At which biaxial strain in the (0001) plane does the mean nearest-neighbour distance of Sn3Se2S4 (P3m1) come to 2.650 Å, within 0.002 Å? Calculations with MACE-MPA-0+D3(BJ) in MACE 0.3.16 answer this. Only the settings 0, +1.2, +2.4 and +3.6 % are available for this search.

A first run at 0 % returns 2.610 Å.

So far the result is too low, and stretching a crystal usually moves its atoms apart. The next run therefore uses +1.2 % and yields 2.624 Å.

A straight line through the two latest results meets the target near +3.4 %. The closest available setting is +3.6 %, which gives 2.651 Å.

This lies within the tolerance, so the search stops here.

The following table gives all runs in the order in which they were made.

| strain (%) | mean nearest-neighbour distance (Å) |
|---|---|
| 0 | 2.610 |
| 1.2 | 2.624 |
| 3.6 | 2.651 |